Among 11 crystals of space group Imm2, we seek one whose effective electron mass is 0.129 mₑ, to within 0.010 mₑ. Each candidate is calculated in turn with r2SCAN, using VASP.

Earlier work has established the band gap of all candidates. The values are as follows.

```
candidate     band gap (eV)
MgCd2S3               2.239
AlIn2P3               1.817
Al2GaP2N              1.202
In3As2P               0.370
AgAu3Bi4O8            1.489
AlIn2Sb3              0.624
ZnAl2In2CdO8          2.330
Mg2SiH2O5             5.052
CsRbSnI5F             0.997
AlIn2As3              0.810
MgZnCd2Se4            1.554
```

Since earlier results for crystals of space group Imm2 show that a larger band gap mostly accompanies a larger effective electron mass, we let the band gap guide the choice.

The first calculation, for Mg2SiH2O5, yields an effective electron mass of 0.473 mₑ. This is too high, so a crystal with a smaller band gap is taken next: AlIn2P3, with a band gap of 1.817 eV. It gives 0.132 mₑ. The result matches the target of 0.129 mₑ within the tolerance, so this is the crystal we were looking for.